Search for a target bulk modulus among crystals of space group Cc

I was looking for one among 10 crystals of space group Cc with a bulk modulus of 48.59 GPa, to within 2.00 GPa. Each candidate was calculated in turn in UPET using PET-OMat-S+D3(BJ).

For each candidate, the mean nearest-neighbour distance from earlier calculations is shown in the table.

| candidate | mean nearest-neighbour distance (Å) |
|---|---|
| In3AsP2 | 2.5658 |
| Ga2Te2Se | 2.4901 |
| Al2GaAs3 | 2.4548 |
| Cd4SnS6 | 2.4766 |
| Cs3La3Si2Cl4 | 3.0402 |
| MgInSiN3 | 1.8579 |
| GaInS3 | 2.2990 |
| Ga4BiSb3 | 2.6643 |
| Cs3La3Si2Br4 | 3.1153 |
| SiGe5P8 | 2.2957 |

Earlier results for crystals of space group Cc showed that those with a larger mean nearest-neighbour distance mostly had a lower bulk modulus, so I used that to guide the choice.

1. My first pick was Cs3La3Si2Cl4, with a result of 20.41 GPa.
2. The result fell short, so the next pick was Ga4BiSb3, which has a smaller mean nearest-neighbour distance (2.6643 Å). That gave 46.82 GPa.

With this crystal inside the tolerance, the search was complete after two runs.